Search among 9 sheets that contain chlorine for an ionisation energy of 8.12 eV within 0.07 eV, calculating one candidate at a time with LDA in Quantum ESPRESSO. Relaxation of the structures was done earlier, with PBE+D3(BJ).

Band gap for each candidate, from earlier calculations:

```
candidate          form  band gap (eV)
CdCl2          2 layers           3.45
ZrNCl      single layer           1.88
HfCdCl6    single layer           3.52
CaMgCl4        2 layers           5.02
ZrHfN2Cl2  single layer           2.06
PdPtCl4        2 layers           1.02
HfNCl      single layer           2.15
AlClO      single layer           5.67
YScCl6     single layer           4.01
```

Among sheets that contain chlorine, a larger band gap has mostly gone with a higher ionisation energy in earlier results. The choice follows this.

Start with CaMgCl4. Its ionisation energy is 8.25 eV. This is too high, so a crystal with a smaller band gap is taken next: YScCl6, whose band gap is 4.01 eV. It gives 8.40 eV. The result for YScCl6 goes the wrong way. Band gap does not decide everything. Search goes on. To bring the result down, CdCl2 was tried, having a smaller band gap of 3.45 eV. It gives 8.12 eV. That meets the target. The search ends with this crystal after three runs.